**Locating a target estimated Vickers hardness among crystals that contain indium**

Which of 12 crystals that contain indium has an estimated Vickers hardness of 2.3 GPa, within 0.1 GPa, is determined with SevenNet-l3i5 in SevenNet 0.13.0, the estimated Vickers hardness being calculated for one candidate at a time. The table below lists the volume per atom of the candidates as known from earlier calculations.

```
candidate	structure	volume per atom (Å³)
InSb	zinc blende	36.68
Al2In2As3P	Amm2	25.67
GaInAs2	P-4m2	26.70
AlIn4P5	R3m	25.27
AlIn4SbAs4	Cm	29.70
In4AsP3	P-43m	27.21
AlGa2InSb3As	Cm	29.79
Ga2InAs2P	P3m1	24.57
AlGaIn2Sb4	P-4m2	33.15
AlIn3N4	P-43m	14.55
Ga4In2As5P	Cm	25.09
Ga2In4As5P	Cm	27.08
```

Earlier results for crystals that contain indium show that a larger volume per atom mostly goes with a lower estimated Vickers hardness. This is used to guide the choice.

For GaInAs2, taken first, the estimated Vickers hardness is found to be 3.9 GPa.

The result exceeds the target, and a candidate with a larger volume per atom is therefore chosen, namely AlGa2InSb3As (29.79 Å³). It yields 2.7 GPa.

Since the target has been exceeded, AlGaIn2Sb4 is chosen for its larger volume per atom of 33.15 Å³, and it gives 2.2 GPa.

The target value of 2.3 GPa is reached with this crystal, after three runs in total.